Using the unnamed code with PBE, a series of runs is made to locate the strain along [11-20] under uniaxial stress at which the density of InMo3Te3 (P6_3/m) matches 6.969 g/cm³ to within 0.006 g/cm³. It should be borne in mind that the workflow permits runs at -1, 0, +1 and +2 % alone.

Starting at 0 % yields 7.044 g/cm³. The value so far is too high. Since stretching a crystal usually lowers its density, the next setting lies on the side this indicates, and +1 % gives 7.006 g/cm³. Fitting a straight line to the last two results puts the target at roughly +2.0 %. The closest setting that can be used is +2 %, and it gives 6.971 g/cm³. This falls within tolerance, so the search is complete after three runs.